# Progress report: searching crystals that contain tantalum for a chosen effective electron mass

Which of the 8 crystals that contain tantalum reaches an effective electron mass of 0.49 mₑ, within 0.06 mₑ? We answer this by calculating candidates one at a time with PBEsol in VASP.

For each candidate, the band gap is known from previous calculations, as listed below.

| candidate | structure | band gap (eV) |
|---|---|---|
| Sr2TaAlO6 | P4/mcc | 2.75 |
| Ba2TaSbO6 | R-3 | 1.66 |
| Y3Ta2Al3O14 | C2 | 3.53 |
| Y4TaNb2SbO16 | C2 | 3.26 |
| La2TaAlO7 | Cmmm | 0.63 |
| Cs3TaNb2O9 | Cmmm | 1.44 |
| Ta2NiO6 | P4_2/mnm | 0.76 |
| Ta2AgBiO7 | P4/mmm | 1.62 |

We let earlier results guide the search. For crystals that contain tantalum, those with a larger band gap have mostly shown a larger effective electron mass.

1. The first candidate is Sr2TaAlO6, and its effective electron mass comes out as 0.83 mₑ.
2. That is too high, so the next candidate should have a smaller band gap. We chose Ba2TaSbO6, whose band gap is 1.66 eV, and it gives 0.46 mₑ.

The result lies close enough to 0.49 mₑ, which makes this crystal the one we wanted. The search ended after two runs.